## Finding the biaxial strain in its plane that gives HfSn2SeS5 (single layer) a desired band gap

At which biaxial strain in its plane does the band gap of HfSn2SeS5 (single layer) come to 0.497 eV, within a tolerance of 0.006 eV? To answer this, a series of WC calculations was run in GPAW. Before these calculations were carried out, the crystal structures had been relaxed with a different method, PBEsol. Calculations are available only at -2.4, -1.2, 0, +1.2 and +2.4 %, so the answer can be given only in terms of these settings.

The first run, at 0 %, gives 0.463 eV.

With the value too low and only one point available, it is unclear which way the setting should move, so a further run is made at +2.4 %, where the result is 0.523 eV.

A linear estimate from the two latest runs gives about +1.4 % for the target, and the nearest available setting, +1.2 %, produces 0.494 eV.

At +1.2 %, the calculation gives 0.494 eV, which is close enough to 0.497 eV, and the search therefore stops after three runs.